## Which of the crystals that contain gallium has the wanted minimum direct gap?

Which of 12 crystals that contain gallium has a minimum direct gap of 0.99 eV, within 0.07 eV? To answer this, we calculate the minimum direct gap with revPBE in SIESTA, one candidate at a time. Before these calculations, the structures had been relaxed with another method, PBE.

The following table lists the candidates together with their mean atomic mass, which is already known.

```
candidate   structure  mean atomic mass (u)
Ga2O3            R-3c                    37
Al4GaAs2P3       Imm2                    42
Zn2Al3GaO8         Cm                    29
Ga3In2AsP4       Imm2                    64
Zn2Ga2O5     P6_3/mmc                    39
Sc2GaN3          C2/m                    34
ScAlGa2N4          Pm                    33
YSc4GaN6           C2                    35
GaAgO2            R3m                    52
ScAlGa2O6          R3                    31
MnGa2O4        spinel                    37
AlGaInN3           Cm                    42
```

The choice is guided by earlier results for crystals that contain gallium. In these, a higher mean atomic mass mostly comes with a smaller minimum direct gap.

1. We begin with Zn2Al3GaO8. Its minimum direct gap comes out as 2.41 eV.
2. Too high. Al4GaAs2P3, with a higher mean atomic mass of 42 u, comes next. It yields 1.56 eV.
3. A linear estimate from the two most recent results suggests a mean atomic mass of roughly 51 u. The closest candidate left is GaAgO2, at 52 u, which yields 1.02 eV.

This crystal therefore meets the target, and the search stops after three runs.